The target is a minimum direct gap of 2.971 eV for Li2TaNbO6 (R-3), with an accepted deviation of 0.006 eV. The required strain along [0001] under uniaxial stress is found from a series of PBEsol calculations in Quantum ESPRESSO. Only the settings -3.6, -2.4, -1.2 and 0 % are available for runs.

A first calculation at −1.2 % yields 2.986 eV.
With the value too high and the direction unknown, the next run is placed at −2.4 %, where 2.967 eV is found.
The search therefore ends, the target of 2.971 eV having been reached within the tolerance after two runs.